## Finding the biaxial strain in the (010) plane that gives Zn3CdTe2S2 (Cmm2) a chosen mean nearest-neighbour distance

The question is at which biaxial strain in the (010) plane the mean nearest-neighbour distance of Zn3CdTe2S2 (Cmm2) reaches 2.470 Å, within 0.002 Å. Calculations with Stillinger-Weber in LAMMPS answer it. Each run must use one of the settings -2, -1, 0, +1 and +2 %.

A first calculation at 0 % yields 2.478 Å. The result up to now is too high. The relevant fact is that stretching a crystal usually moves its atoms apart. This points toward -2 %. At -2 % the value is 2.460 Å. A straight line through the last two runs reaches the target at about -0.9 %. The nearest available setting is -1 %. It gives 2.470 Å. The run at -1 % gives 2.470 Å. This is close enough to 2.470 Å. In total, three runs were needed.